# Finding the biaxial strain in the (001) plane that gives CaMnBiAs (I4/mmm) the wanted density

At which biaxial strain in the (001) plane does the density of CaMnBiAs (I4/mmm) reach 6.448 g/cm³, within 0.020 g/cm³? I answer this question with PBE calculations in the unnamed code. The settings at which I am able to carry out runs are 0, +1.5, +3 and +4.5 %.

I start with a run at +4.5 % and obtain 6.082 g/cm³.

My result is too low at this point. Since stretching a crystal usually lowers its density, the next setting should be +3 %. It gives 6.196 g/cm³.

Fitting a straight line through the two latest runs, I estimate −0.3 %. At 0 %, the closest setting available, the value is 6.437 g/cm³.

I have reached the target of 6.448 g/cm³: 0 % gives 6.437 g/cm³, and the search needed three runs.